Biaxial strain in the (001) plane needed for a chosen band gap in Na3LiNb4O12 (C2)

At which biaxial strain in the (001) plane does the band gap of Na3LiNb4O12 (C2) reach 5.699 eV, within 0.008 eV? We answer this with HSE06@PBE calculations in GPAW 26.7.0. Geometries were taken from an earlier relaxation with r2SCAN. The search is limited to -1.5, -0.75, 0, +0.75 and +1.5 %. Runs at other settings are not possible.

A first calculation at 0 % returns 5.747 eV.

Above target. With only one run the direction is unclear, so we test +1.5 %, which gives 5.639 eV.

A straight line through the last two points gives about +0.67 %. The nearest available setting is +0.75 %. It yields 5.695 eV.

The result meets the tolerance. We stop here.